To find a crystal among 12 crystals that contain boron with a Debye temperature of 557.7 K, within 20.0 K, the candidates were calculated one by one with PBE, using CP2K.

The table below lists the volume per atom of the candidates, as obtained in earlier calculations.

\begin{tabular}{lrr}
\hline
candidate & structure & volume per atom (Å³) \\
\hline
AlBSb2 & R3m & 24.44 \\
GaB2PN2 & P3m1 & 9.98 \\
InBSbP & R3m & 22.57 \\
B2SbAs & P-4m2 & 16.22 \\
BP & zinc blende & 11.77 \\
B3AsPN & P3m1 & 10.57 \\
B2SbP & P-4m2 & 14.84 \\
InBSbP & P3m1 & 22.48 \\
InBP2 & R3m & 18.64 \\
AlB2SbP2 & P3m1 & 17.10 \\
BAs & zinc blende & 14.01 \\
YB2 & P6/mmm & 12.14 \\
\hline
\end{tabular}

In selecting candidates, I relied on the trend found earlier for crystals that contain boron: those with a larger volume per atom mostly showed a lower Debye temperature.

1. The first candidate was AlBSb2, whose Debye temperature came out as 336.0 K.
2. The result was too low. A candidate with a smaller volume per atom was therefore chosen, InBP2 at 18.64 Å³, and it gave 398.7 K.
3. This was too low, so a crystal with a smaller volume per atom was tried next: B2SbP, with a volume per atom of 14.84 Å³. It gave 639.0 K.
4. A straight line through the last two results gave about 16.13 Å³ for the volume per atom at the target. The candidate left closest to this was B2SbAs, at 16.22 Å³, and it gave 546.7 K.

This was the crystal that had been sought, and the search ended there.